The minimum direct gap of crystals that contain gallium and the selection of a candidate

This section seeks, among 8 crystals that contain gallium, one whose minimum direct gap is 3.823 eV within 0.100 eV. Each candidate is calculated in turn with DSH in VASP. Prior to the calculations reported here, each structure was relaxed with PBEsol. Already known for all candidates, the mean atomic mass is collected in the table below.

| candidate | structure | mean atomic mass (u) |
|---|---|---|
| Al2GaN3 | Imm2 | 28 |
| ScGaN2 | Pmc2_1 | 36 |
| Al2GaAs3 | Imm2 | 58 |
| GaO | Immm | 43 |
| Al2GaP3 | Imm2 | 36 |
| GaBN2 | P3m1 | 27 |
| Al2GaSb3 | Imm2 | 81 |
| Sc2GaInN4 | P2/m | 41 |

As earlier results for crystals that contain gallium show, those with a higher mean atomic mass tend to have a smaller minimum direct gap, which serves as a guide in choosing candidates.

The first candidate is Al2GaN3, with a minimum direct gap of 5.176 eV. With the value too high, GaO follows, having a higher mean atomic mass of 43 u. It gives 3.884 eV. Since the result is close enough to the target of 3.823 eV, this is the crystal sought, found after two runs.